### Volume per atom as a criterion for choosing among crystals of space group Cm

For 11 crystals of space group Cm, the volume per atom is not yet known. The crystal that reaches 12.90 Å³, within 0.80 Å³, is located by calculating the candidates successively with r2SCAN in VASP 6.6.1. As a guide, the table below gives the mean atomic mass, which is known for every candidate:

| candidate | mean atomic mass (u) |
|---|---|
| GeSnSb2Te5 | 119 |
| TaNb2Al7Cu2 | 57 |
| Al4SbAs3 | 57 |
| Ge2BiSb3Te8 | 124 |
| Co3RhRu | 76 |
| In5As2P3 | 82 |
| Zn3HgSe2S2 | 77 |
| HfTi3O8 | 38 |
| Ta3NbO10 | 57 |
| Ga4P3N | 48 |
| Y3Sc2GaN6 | 43 |

Earlier results for crystals of space group Cm show that those with a higher mean atomic mass mostly have a larger volume per atom. This guides the choice of candidates.

For GeSnSb2Te5, the first candidate, the calculation yields 32.86 Å³.

As the result exceeds the target, the next candidate should have a lower mean atomic mass. Y3Sc2GaN6, with 43 u, gives 12.88 Å³.

The search thus ends with this crystal, whose value matches the target of 12.90 Å³ within the tolerance.